## Tuning the strain normal to the plane of ZrW2 (cubic Laves) by biaxial strain in the (110) plane

Calculations with PBEsol in the unnamed code were used to locate the biaxial strain in the (110) plane at which the strain normal to the plane of ZrW2 (cubic Laves) came to -0.9 %, within 0.1 %. Only the settings -1, -0.5, +0.5 and +1 % were available for the calculations.

The search began at -0.5 %, which gave 0.5 %. It is known that a crystal that is stretched in a plane usually gets thinner across it. As the current value was too high, +0.5 % was tried next and yielded -0.5 %. A straight line through the last two runs reached the target at about +0.90 %. The nearest available setting, +1 %, gave -0.9 %. This met the target of -0.9 % within the tolerance, completing the search after three runs.